In this exercise we ask at which thickness of a film with (11-20) faces the ionisation energy of Mg2CdHgTe4 (P3m1) reaches 5.491 eV, within 0.004 eV. We answer it with PBEsol calculations in the unnamed code. The available settings are limited to 4.6, 6.9, 9.2 and 11.4 Å.

Our first try is at 4.6 Å, and it comes out at 5.583 eV. We began at one end of the range and got a value above the target. The search can only continue in one direction now. Trying 9.2 Å gives 5.479 eV. With the target between the values at 4.6 Å and 9.2 Å, we choose 6.9 Å next. This gives 5.489 eV. The result falls within the tolerance, so the search is finished after three runs.